## Selecting among crystals that contain copper by elastic constant C12

The aim here is to find which of 12 crystals that contain copper has an elastic constant C12 of 190.6 GPa within 6.0 GPa, calculating the elastic constant C12 with PET-OMAD-S in UPET for one candidate at a time.

Known from earlier work, the formation energy of each candidate appears in the table below.

| candidate | structure | formation energy (eV/atom) |
|---|---|---|
| Na2CuPS4 | I-4 | -0.70 |
| TiTaCu2 | Heusler | 0.09 |
| Hf2Cu | I4/mmm | -0.16 |
| NbCu | CsCl type | 0.21 |
| Ti2ZnCuSi4 | P-4m2 | -0.50 |
| AlCu2Ru | Heusler | -0.04 |
| ZnCu | CsCl type | -0.11 |
| SrCu2Si2 | I4/mmm | -0.40 |
| Cu2HgSiTe4 | I-42m | -0.07 |
| Cs2ScCuBr6 | P4/mmm | -1.55 |
| In2CuAsS2 | I-4m2 | -0.38 |
| AlCu2Ag | R3m | -0.09 |

Among crystals that contain copper, a higher formation energy has mostly gone along with a higher elastic constant C12 in earlier results, which served as a guide in this search. For ZnCu, the first candidate, the calculated elastic constant C12 is 120.9 GPa. As the result falls short of the target, NbCu, with a higher formation energy of 0.21 eV/atom, is calculated next and gives 194.0 GPa. The value is close enough to 190.6 GPa to identify this crystal as the one sought, after two runs.